This search finds the pressure that gives Cu2O (Pn-3m) a band gap of 0.64 eV, within 0.01 eV. Each run is a PBE calculation in FLEUR. Before these calculations, all structures had been relaxed with r2SCAN. No setting other than 0, 2, 4 and 6 GPa can be run.

Starting at 0 GPa, the value is 0.54 eV.

An extreme setting was tried first and returned a value below the target. The search continues on the one side left, with 4 GPa, which gives 0.61 eV.

Drawing a straight line through the last two points puts the target near 5.7 GPa. At 6 GPa, the nearest available setting, the value is 0.64 eV.

The result lies close enough to 0.64 eV, within the tolerance, and the search is complete.